Choosing share of S replaced by Te to set the volume per atom of Cd6SeS5 (Cm)

Question: what share of S replaced by Te gives Cd6SeS5 (Cm) a volume per atom of 29.99 Å³, within 0.40 Å³? The runs below use PBEsol as implemented in VASP 6.6.1. I can run calculations only at the following settings: 0, 40, 60, 80 and 100 %.

Run one, at 80 %: 31.45 Å³. The value is above the target. To find the direction, I run a second point at 40 %, which gives 28.26 Å³. Fitting a straight line to the last two runs, I expect the target near 62 %. The run at 60 %, the nearest option, gives 29.81 Å³. The value is close enough to 29.99 Å³, so I end the search after three runs.

Below are the runs described above, listed from first to last.

| share replaced (%) | volume per atom (Å³) |
|---|---|
| 80 | 31.45 |
| 40 | 28.26 |
| 60 | 29.81 |